Calculations with PBE+SOC in GPAW 26.7.0 are used to identify, among 11 crystals that contain gallium, a crystal with a band gap of 1.452 eV, within 0.060 eV. Candidates are taken one at a time. Structural relaxation preceded these calculations and was performed with PBEsol.

Known values of the mean atomic mass for all candidates are given in the table.

| candidate | mean atomic mass (u) |
|---|---|
| Y2GaN3 (P3m1) | 48.3 |
| AlGaInN3 (P3m1) | 42.3 |
| GaAlAs2 (Pmn2_1) | 61.6 |
| GaN (zinc blende) | 41.9 |
| GaInP2 (P4/mmm) | 61.6 |
| GaInAsP (P3m1) | 72.6 |
| GaIn3Se4 (I422) | 91.3 |
| Ga2PN (P-4m2) | 46.1 |
| GaAlAs2 (P-4m2) | 61.6 |
| GaP (zinc blende) | 50.3 |
| CaGaAgSb2 (P3m1) | 92.2 |

Earlier results for crystals that contain gallium show that a higher mean atomic mass mostly goes with a smaller band gap. This tendency guided the choice of candidates.

1. GaAlAs2 (P-4m2) is calculated first and gives 1.065 eV.
2. The result lies below the target, so Y2GaN3, whose mean atomic mass is lower at 48.3 u, is calculated next. It yields 1.008 eV.
3. Contrary to the rule of thumb, Y2GaN3 gives a value further from the target. The mean atomic mass is therefore not the sole factor, and the search goes on. To raise the result, a candidate with a lower mean atomic mass is selected: GaN (41.9 u), giving 1.879 eV.
4. A linear estimate based on the two most recent results suggests a mean atomic mass near 45.0 u. Calculated next is Ga2PN, the nearest remaining at 46.1 u, giving 0.000 eV.
5. By a straight line through the last two points, the target corresponds to a mean atomic mass of about 42.9 u. AlGaInN3, with 42.3 u, is the closest of the remaining crystals and gives 1.476 eV.

Its value lies within the tolerance, and it is thus the crystal sought.